## Which strain along [010] under uniaxial stress gives LaLuY2O6 (Pm) the band gap we want?

Calculations with HSE06, run in VASP, are used here to find the strain along [010] under uniaxial stress that brings the band gap of LaLuY2O6 (Pm) to 5.41 eV within 0.01 eV. Structural relaxation was done beforehand, with r2SCAN. Runs are possible at -3, -2, -1 and 0 %, and at no other settings.

At −3 %, the starting point, the result is 5.33 eV. A shortfall at the very edge of the range tells us where not to look. The search therefore continues on the one remaining side with −2 %, which returns 5.39 eV.

The last step went the right way but not far enough, so the next run goes further, to −1 %. It gives 5.42 eV. That meets the target within the tolerance, so no further runs are needed.